# Picking one of the sheets that contain molybdenum by its electron affinity

We have 13 sheets that contain molybdenum to choose from. We want one with an electron affinity of 4.16 eV, give or take 0.08 eV. Each candidate is calculated in turn with rev-vdW-DF2 in VASP.

The table below lists the mean nearest-neighbour distance for every candidate, taken from earlier calculations.

| candidate | form | mean nearest-neighbour distance (Å) |
|---|---|---|
| MoS2 | single layer | 2.408 |
| WMoTe2S2 | single layer | 2.512 |
| MoBr2O2 | 2 layers | 2.039 |
| WMoSe4 | single layer | 2.538 |
| MoCl3 | 2 layers | 2.402 |
| WMo2Se6 | single layer | 2.538 |
| WMoTe4 | 2 layers | 2.731 |
| W2MoSe2S4 | single layer | 2.437 |
| WMoSe3S | 2 layers | 2.476 |
| WMoBr4O4 | 2 layers | 2.056 |
| CdMoTeO6 | single layer | 1.878 |
| WMoTe2Se2 | single layer | 2.602 |
| MoSnO5 | single layer | 1.876 |

To choose, we use what earlier results show for sheets that contain molybdenum. Those with a larger mean nearest-neighbour distance mostly have a smaller electron affinity.

Our first calculation is for WMoTe2Se2. It gives 3.84 eV. The result is too low. We move to a smaller mean nearest-neighbour distance and take WMoSe3S (2.476 Å). It gives 3.97 eV. This is too low, so we go to a crystal with a smaller mean nearest-neighbour distance. That is MoS2, with 2.408 Å. Its result is 4.39 eV. A straight line through the last two results puts the target at a mean nearest-neighbour distance of about 2.445 Å. Of the crystals left, W2MoSe2S4 comes nearest, at 2.437 Å. It gives 4.04 eV. So far the results point to a window. The wanted crystal should have its mean nearest-neighbour distance between 2.408 Å and 2.437 Å. That follows from the data and from the rule we searched by. But no untried candidate sits in that window, so the search closes empty. Closest so far: W2MoSe2S4, with 4.04 eV.